The target was a density of 13.02 g/cm³ for Co2NiPt (P4/mmm), with a tolerance of 0.02 g/cm³, and the setting to find was the biaxial strain in the (001) plane. All runs used PET-OMat-S in UPET 0.3.1. The set of settings open to calculation was -2.4, -1.6, -0.8 and 0 %, and nothing else.

The first run, at 0 %, gave 12.66 g/cm³.

The result so far was too low, and stretching a crystal usually lowers its density. That pointed to −0.8 % as the next setting, which gave 12.77 g/cm³.

Drawing a straight line through the last two results put the target at roughly −2.62 %, so I ran the closest available setting, −2.4 %. It gave 13.03 g/cm³.

That matched the target of 13.02 g/cm³ within the tolerance, so I stopped.